**Screening crystals that contain lithium for a given maximum zone-centre phonon frequency without LO shift**

A maximum zone-centre phonon frequency without LO shift of 679.02 cm⁻¹, within 20.00 cm⁻¹, is the target. The 14 candidates are crystals that contain lithium, and each is calculated individually with PBEsol in VASP.

The table below lists the volume per atom for each candidate. The values come from earlier calculations.

\begin{tabular}{lr}
\hline
candidate & volume per atom (Å³) \\
\hline
LiMg (CsCl type) & 19.9 \\
Li2Mg (cubic Laves) & 19.6 \\
Li2ZnSnS4 (I-42m) & 20.8 \\
Li2CdSi (Heusler) & 15.3 \\
Li2La (P6/mmm) & 25.7 \\
Li2HgSn (F-43m) & 18.9 \\
LiBC (P6\_3/mmc) & 7.5 \\
SrLiAlF6 (P312) & 12.7 \\
LiAuPbN2 (P-4m2) & 14.8 \\
Li3Ga2 (R-3m) & 14.6 \\
Li2VCuS4 (P-42m) & 23.0 \\
NaLiAl2O4 (C2/m) & 8.9 \\
LiInS2 (I-42d) & 22.4 \\
LiZnInS2 (I-4m2) & 19.6 \\
\hline
\end{tabular}

Earlier results for crystals that contain lithium show that those with a larger volume per atom mostly have a lower maximum zone-centre phonon frequency without LO shift. This guides the choice of candidates. The first candidate is Li2CdSi. Its maximum zone-centre phonon frequency without LO shift comes out as 362.59 cm⁻¹. A result that is too low calls for a smaller volume per atom. The candidate LiBC has 7.5 Å³. It yields 1181.29 cm⁻¹. A straight line through the last two points indicates a volume per atom of about 12.3 Å³, and SrLiAlF6, whose volume per atom of 12.7 Å³ is the nearest among the rest, returns 582.43 cm⁻¹. Since the result is too low, NaLiAl2O4 is chosen next for its smaller volume per atom of 8.9 Å³. It yields 686.96 cm⁻¹. This value is within the tolerance. The search thus ends after four runs with this crystal.